For Zr2TiPdSi4 (Pm), we search for the biaxial strain in the (001) plane that gives a volume per atom of 16.41 Å³ within 0.02 Å³, using PBE in GPAW. The data set contains runs at -3.6, -2.4, -1.2 and 0 % only.

A first run at 0 % returns 16.74 Å³. Because the value is too high and stretching a crystal usually gives it more volume, the search chooses -2.4 % next. That run returns 16.53 Å³. A linear estimate from the last two runs puts the target near -3.8 %. We run at -3.6 %, the closest setting available, and obtain 16.41 Å³. This lies within the tolerance, so the search stops.